Among 11 crystals that contain sulfur, which one has a minimum direct gap of 0.78 eV, within 0.06 eV? I find out with r2SCAN+rVV10 calculations in the unnamed plane-wave code, one crystal at a time. Here is the volume per atom of each candidate, as known from previous calculations.

```
candidate   structure  volume per atom (Å³)
Pb2SeS         P4/nmm                27.619
Sb2As4Te8S       C2/m                28.938
CsY2CuS4         Cmcm                23.934
Ga2SeS          P-6m2                23.084
KY2CuS4          Cmcm                22.400
GeBi3SbS7        P3m1                24.676
SiSnS4          P-4m2                23.276
WMoS4           P-6m2                18.096
Zn4CdSe2S3        R3m                21.650
Mg2PbSe2S       P-3m1                22.118
ZrPdS4           P2/m                20.569
```

To pick candidates, I rely on what earlier results show for crystals that contain sulfur: those with a larger volume per atom mostly have a smaller minimum direct gap.

For SiSnS4, the first candidate, I get a minimum direct gap of 1.95 eV.

Too high. The next candidate should have a larger volume per atom, so I pick Sb2As4Te8S (28.938 Å³), which gives 0.43 eV.

I draw a straight line through the last two points and read off a volume per atom of about 27.634 Å³. Among those left, Pb2SeS (27.619 Å³) is nearest, and I get 0.54 eV.

By a straight line through the two latest results, the target should lie at a volume per atom near 24.741 Å³. The remaining crystal closest to this is GeBi3SbS7 (24.676 Å³). Its result is 0.82 eV.

This is the crystal I was looking for, so the search ends after four runs.